# A search by transverse speed of sound among crystals of two elements

We search 14 crystals of two elements for one whose transverse speed of sound equals 3.44 km/s within 0.10 km/s. Each candidate in turn gets a calculation with PBE in CP2K. The following table collects the mean nearest-neighbour distance of the candidates, as earlier calculations give it.

```
candidate    structure  mean nearest-neighbour distance (Å)
BN         zinc blende                                1.571
NbZn3       Cu3Au type                                2.792
AlGa              R-3m                                2.855
Si2Sn            I-4m2                                2.516
ZrAl3       Cu3Au type                                2.905
TiFe         CsCl type                                2.562
TlCd3             R-3m                                3.187
AlSb       zinc blende                                2.702
GaPt3       Cu3Au type                                2.788
ZnS          rock salt                                2.558
SrTe2             Pa-3                                2.994
InAs       zinc blende                                2.686
FeS2              Pnnm                                2.236
CuCl       zinc blende                                2.365
```

The choice follows a trend from earlier results for crystals of two elements: those with a larger mean nearest-neighbour distance mostly have a lower transverse speed of sound. A first calculation for InAs yields 2.18 km/s. Too low, so we pick a crystal with a smaller mean nearest-neighbour distance, namely Si2Sn at 2.516 Å. It yields 3.38 km/s. With 3.38 km/s, Si2Sn meets the target of 3.44 km/s, and the search ends after two runs.